**Screening crystals that contain germanium for a specified transverse speed of sound**

Calculations with PET-OMAD-S in UPET are used to find, among 10 crystals that contain germanium, one whose transverse speed of sound equals 2.6 km/s within 0.1 km/s. One candidate is calculated at a time. The following table gives the known mean atomic mass for all candidates.

\begin{tabular}{lr}
\hline
candidate & mean atomic mass (u) \\
\hline
Si3Ge3SnC (Pmm2) & 54 \\
Cd4Ge4As3P5 (Cm) & 70 \\
ZrSi2Ge2C (Cm) & 51 \\
ZrPd12Si3Ge2 (P-6) & 89 \\
Ti4Ge3C (Pm) & 53 \\
Si2GeC (P-4m2) & 35 \\
SrLi2GeS4 (I-42m) & 38 \\
SiGe (rock salt) & 50 \\
GePb2C (Pmn2\_1) & 125 \\
CuAg3Ge2S6 (P1) & 60 \\
\hline
\end{tabular}

In earlier results for crystals that contain germanium, the transverse speed of sound was mostly lower when the mean atomic mass was higher. This tendency is used to select among the candidates.

1. The first calculation, for Cd4Ge4As3P5, yields 1.9 km/s.
2. Since the result is below target, SrLi2GeS4 is chosen for its lower mean atomic mass of 38 u. It gives 2.6 km/s.

As the result falls within the tolerance, this crystal is the one the search was for.